The aim is to find the share of N replaced by C at which the density of states near the Fermi level of Zr3HfN4 (Cmmm) reaches 0.16 states/eV per atom, within 0.01 states/eV per atom. This is determined by calculations with PBE in Quantum ESPRESSO 7.5. Calculations are available only at 0, 25, 50, 75 and 100 %.

The first run, at 0 %, gave 0.33 states/eV per atom. The first run was made at the extreme end of the available settings, and its result was too high. Only settings on one side therefore remain, and 25 % was taken next. It gave 0.28 states/eV per atom. Joining the last two results by a straight line puts the target at roughly 85 %. At 75 %, the nearest available setting, the result was 0.20 states/eV per atom. From a straight line through the last two points, the target is expected at approximately 100 %, so the nearest available setting, 100 %, was used next, giving 0.16 states/eV per atom. This lies within the tolerance, and the search was completed.